Finding the right strain along [010] under uniaxial stress for a target volume per atom of TaNb2Al7Co2 (Cm)

For TaNb2Al7Co2 (Cm), which strain along [010] under uniaxial stress brings the volume per atom to 15.315 Å³, give or take 0.010 Å³? We find out by running PET-OMat-S in UPET 0.3.1. Only the settings -1.5, -0.75, 0, +0.75 and +1.5 % can actually be computed here.

A first run at 0 % comes out at 15.172 Å³. So far the result is too low. We know that stretching a crystal usually gives it more volume. That points us to +1.5 %, and this run gives 15.311 Å³. That meets the target, so we stop after two runs.